What biaxial strain in the (0001) plane gives Ba2N (R-3m) the volume per atom we want?

The aim is to find the biaxial strain in the (0001) plane that gives Ba2N (R-3m) a volume per atom of 35.842 Å³, within 0.100 Å³. This is worked out with a series of calculations using MACE-MPA-0 in MACE. The choice is limited to the settings that can actually be calculated, namely -2.4, -1.2, 0, +1.2 and +2.4 %.

We start at -2.4 % and get 34.541 Å³. With the current value too low, we can use a simple physical fact. Stretching a crystal usually gives it more volume. Following this, the search moves to 0 % and obtains 35.878 Å³. That is within the tolerance, so the search ends here after two runs. Between the runs, an interpolation puts the exact value of 35.842 Å³ at about -0.06 %.